## Which of the crystals of space group Pm-3m has the wanted density

This entry searches 11 crystals of space group Pm-3m for one with a density of 5.9 g/cm³, within 0.2 g/cm³. Each candidate is calculated in turn with r2SCAN in VASP. Each candidate's mean atomic mass is already available, as listed here.

| candidate | mean atomic mass (u) |
|---|---|
| V | 50.9 |
| ZnCd3Ni | 92.3 |
| In | 114.8 |
| CaSn3Se4 | 89.0 |
| CaPb3S4 | 98.7 |
| Cs | 132.9 |
| Ag | 107.9 |
| Os | 190.2 |
| Sc3ReBi | 106.0 |
| Sn | 118.7 |
| TiO | 31.9 |

In earlier results for crystals of space group Pm-3m, the ones with a higher mean atomic mass mostly had a higher density as well. This serves as a guide for the search.

A first calculation for Os yields a density of 19.3 g/cm³.

Too high. Moving to a lower mean atomic mass, the next choice is V (50.9 u), which yields 5.9 g/cm³.

So this is the crystal in question, and the search stops after two runs.